For InP (wurtzite), we search for the biaxial strain in the (10-10) plane that yields a density of 4.76 g/cm³, allowing a deviation of 0.01 g/cm³. Each trial is a calculation with HSE06 in VASP 6.6.1. For this question we are restricted to runs at -2.4, -1.6, -0.8 and 0 %.

Starting at 0 %, we obtain 4.72 g/cm³. The result up to this point is too low. It is known that stretching a crystal usually lowers its density, so the setting has to be shifted accordingly, and with -0.8 % the calculation gives 4.77 g/cm³. This lies within the tolerance of the target, so the search ends here. If we interpolate between the calculated points, the value of exactly 4.76 g/cm³ corresponds to roughly -0.640 %.